Density of states near the Fermi level across crystals with the cubic perovskite structure: locating a target value

Among 10 crystals with the cubic perovskite structure, we seek one whose density of states near the Fermi level is 0.13 states/eV per atom within 0.02 states/eV per atom, calculating candidates one by one with LDA in GPAW 26.7.0.

The following table collects the mean nearest-neighbour distance of each candidate from earlier calculations.

```
candidate  mean nearest-neighbour distance (Å)
CsTiF3                                    2.27
SrPbO3                                    2.26
CsHfF3                                    2.34
YAlRh3                                    2.39
BaTaO3                                    2.19
BaGeO3                                    2.10
TaClF3                                    2.16
AgWO3                                     2.08
CaPdH3                                    1.97
NaMoS3                                    2.52
```

For crystals with the cubic perovskite structure, earlier results link a larger mean nearest-neighbour distance with a higher density of states near the Fermi level in most cases, which indicates where to look next.

First, NaMoS3 is calculated, giving a density of states near the Fermi level of 0.55 states/eV per atom.

The next candidate, SrPbO3, has a smaller mean nearest-neighbour distance of 2.26 Å, chosen because the last result was too high. Its result is 0.12 states/eV per atom.

The search therefore ends here, with this crystal as the one sought.